To find the biaxial strain in the (0001) plane at which Mn3Sn (P6_3/mmc) attains a mean nearest-neighbour distance of 2.5053 Å, within 0.0010 Å, we performed a series of PBEsol calculations with VASP. Since runs are possible only at -1, -0.5, 0, +0.5 and +1 %, the answer is restricted to these values.

Starting at 0 %, we obtain 2.4944 Å.

It is known that stretching a crystal usually moves its atoms apart. As the current result was too low, this pointed to +1 % as the next setting, and the run there gave 2.5077 Å.

The results at 0 % and +1 % enclose the target, and a run at +0.5 %, between these two, gives 2.5012 Å.

Between the neighbouring settings +0.5 % and +1 % the result passes the target of 2.5053 Å, yet neither setting gives a value within the tolerance, so the search concluded without a match. The nearer result belongs to +1 % (2.5077 Å), and interpolating linearly suggests the target would be met at about +0.82 %.